Finding the share of Te replaced by S that gives CdTe (zinc blende) a chosen volume per atom

For CdTe (zinc blende), we look for the share of Te replaced by S that gives a volume per atom of 34.79 Å³, to within 0.50 Å³. Each run is an SCAN calculation in VASP. Only the settings 0, 25, 50, 75 and 100 % are open to calculation, and no values in between can be tried.

We begin at 50 % and obtain 29.79 Å³.

We are below the target, and one run cannot show the way. A second run, at 0 %, gives 34.72 Å³. The search is finished, since this value is close enough to 34.79 Å³. It took two runs.